Which of the crystals that contain boron has the wanted effective hole mass

Among 12 crystals that contain boron, we look for an effective hole mass of 0.387 mₑ within 0.050 mₑ. Candidates are run one after another, with r2SCAN+D3(BJ) in the unnamed code. Earlier calculations provide the following values of band gap for the candidates.

```
candidate	structure	band gap (eV)
B6SbP5	P31m	1.183
GaAg2BS4	I-4	2.188
AlGa2BN4	Pmm2	2.656
B2PN	P-6m2	0.558
B6Sb5P	P31m	0.936
BSbO4	I4_1/amd	2.511
AuBS2	I-42d	1.861
AlBPN	P-6m2	0.980
GaAg2BSe2S2	C2	1.755
GaAg2BSe3S	P1	1.664
GaBP2	Cm	1.183
Al2GaB3N6	P-6m2	1.252
```

Earlier results for crystals that contain boron show that a larger band gap mostly goes with a larger effective hole mass. This guides the choice.

The search begins with B6Sb5P. The result is 0.291 mₑ. Too low. Next is AlBPN, whose band gap is larger, at 0.980 eV. The result is 0.236 mₑ. Against the rule of thumb, AlBPN moves away from the target. The band gap is not all that matters. Since the result is too low, the next candidate has a larger band gap: B6SbP5, at 1.183 eV, giving 0.355 mₑ. This is the crystal we wanted. We stop here.